**Screening films with (010) faces that contain oxygen by electron affinity**

Target: an electron affinity of 3.98 eV, give or take 0.20 eV. Candidates: 8 films with (010) faces that contain oxygen. Method: LDA in CP2K 2026.2, one crystal per run. Before these calculations, the structures had been relaxed with r2SCAN. For every candidate, the band gap is available from earlier calculations. They are listed below.

\begin{tabular}{lrrr}
\hline
candidate & crystal structure & film & band gap (eV) \\
\hline
V2O5(010) & Pmmn & 17.5 Å & 0.9 \\
Ti2N2O(010) & Cc & 7.7 Å & 1.6 \\
LaCO(010) & C2/m & 7.9 Å & 2.8 \\
MgCd3O4(010) & Amm2 & 8.6 Å & 0.7 \\
MgZnO2(010) & Cm & 8.2 Å & 2.0 \\
In2O3(010) & Pbcn & 5.5 Å & 0.6 \\
V2Mn2O7(010) & C2/m & 12.8 Å & 0.4 \\
ScOF(010) & P2\_1/c & 7.7 Å & 2.9 \\
\hline
\end{tabular}

The choice is guided by earlier results for films with (010) faces that contain oxygen, in which a larger band gap mostly meant a smaller electron affinity.

1. The first crystal calculated is MgCd3O4(010). Result: 4.96 eV.
2. Since that is too high, we pick a crystal with a larger band gap, namely Ti2N2O(010) at 1.6 eV. It gives 5.01 eV.
3. The result for Ti2N2O(010) moved away from the target, against the rule of thumb. So the band gap is not all that counts. The search goes on. Since that is too high, we pick a crystal with a larger band gap, namely MgZnO2(010) at 2.0 eV. It gives 3.97 eV.

That matches the target of 3.98 eV, so this crystal is the one, found after three runs.